# Finding a crystal with a chosen mean nearest-neighbour distance among crystals that contain cadmium

The aim is to find, among 13 crystals that contain cadmium, one whose mean nearest-neighbour distance comes to 2.641 Å, within 0.030 Å. I ran PW91 in SIESTA for one candidate at a time. For all candidates the mean atomic mass was known beforehand, as listed here.

\begin{tabular}{lrr}
\hline
candidate & structure & mean atomic mass (u) \\
\hline
MgCd2Se3 & P3m1 & 81 \\
ZnCdPt2 & P4/mmm & 142 \\
CdZnS2 & R3m & 60 \\
Sr2Cd5Pt5 & P-6m2 & 143 \\
Mg2ZnCdO4 & P4/mmm & 36 \\
CdO & rock salt & 64 \\
CsCdF3 & cubic perovskite & 60 \\
V2Cd2O7 & C2/m & 40 \\
Cd3SeS2 & P3m1 & 80 \\
MgCd4SeS4 & R3m & 68 \\
MgCdTe2 & R3m & 98 \\
Sr2Cd5Pd5 & P-6m2 & 106 \\
Cs3CdPb2F9 & P-3m1 & 73 \\
\hline
\end{tabular}

Among crystals that contain cadmium, the earlier calculations mostly pair a higher mean atomic mass with a larger mean nearest-neighbour distance. I applied this rule only to crystals that contain cadmium when choosing the next candidate.

For the first candidate, Mg2ZnCdO4, I obtained 2.231 Å. That is too low, so I moved to a crystal with a higher mean atomic mass: MgCd2Se3, at 81 u. It gave 2.630 Å. With this result within the tolerance, the search is over after two runs, and this is the crystal I was after.